Using VASP with HSE06, we calculate the band gap of 13 crystals of four elements, one at a time, looking for a value of 5.8 eV within 0.3 eV. The geometries come from an earlier relaxation with LDA. The table below lists the mean atomic mass of each candidate, which is already known.

```
candidate,mean atomic mass (u)
Cs2Ge2Br3Cl3 (Cm),76
BaSrPb2O6 (P4/mmm),74
GeSb2Te2Se2 (I-4m2),104
Al3Ga5Sb5N3 (P3m1),68
BaCaPt3O8 (R3m),69
Cd3HgTe3S (Imm2),119
ZrTi2Pb3O9 (Cmmm),64
Cs2NaAlF6 (Fm-3m),43
Cs2In2Br3F3 (R3m),79
Hf2TiSiO8 (I-4m2),47
ScAl2GaO6 (R3),26
Al3Sb3As5P (P3m1),71
RbNaPb2Cl6 (P4/mmm),74
```

Among crystals of four elements, a higher mean atomic mass has mostly gone with a smaller band gap in earlier results. This helps us decide which candidate to try.

1. For ScAl2GaO6, the first candidate, the calculated band gap is 6.6 eV.
2. Too high. A higher mean atomic mass should help, so Cs2NaAlF6 is next, with a mean atomic mass of 43 u. It gives 9.8 eV.
3. Contrary to the rule of thumb, Cs2NaAlF6 takes us further from the target. Clearly the mean atomic mass does not decide everything, but we carry on. To bring the value down, we pick a crystal with a higher mean atomic mass: BaSrPb2O6, at 74 u. This gives 0.0 eV.
4. A linear estimate from the last two results suggests a mean atomic mass of about 56 u. Among those left, ZrTi2Pb3O9 is nearest, with 64 u. Its result is 3.2 eV.
5. From a straight line through the two most recent results, we need a mean atomic mass of about 56 u. Hf2TiSiO8, with 47 u, is the closest of the remaining candidates and gives 5.7 eV.

This is the crystal we were looking for, so the search stops here.